# Tuning the density of MnGa (P4/mmm) by adjusting the pressure

We want to find the pressure at which MnGa (P4/mmm) has a density of 8.07 g/cm³, allowing a tolerance of 0.03 g/cm³. The calculations use PBE in GPAW. The available settings for this search are 0, 3, 6 and 9 GPa, so the answer has to be taken from these alone.

We begin at 0 GPa, which yields 7.68 g/cm³. With the value too low, the choice of the next setting follows from the fact that pressure raises the density. Accordingly, 6 GPa is tried next, and it yields 7.99 g/cm³. The change was in the right direction but too small, so we go on to 9 GPa and obtain 8.12 g/cm³. The search ends without a setting inside the tolerance. The target of 8.07 g/cm³ falls between the results for 6 GPa and 9 GPa, which are adjacent among the available settings, yet both miss it. 9 GPa comes closest, with 8.12 g/cm³. Interpolating linearly between the two gives an estimate of about 7.8 GPa.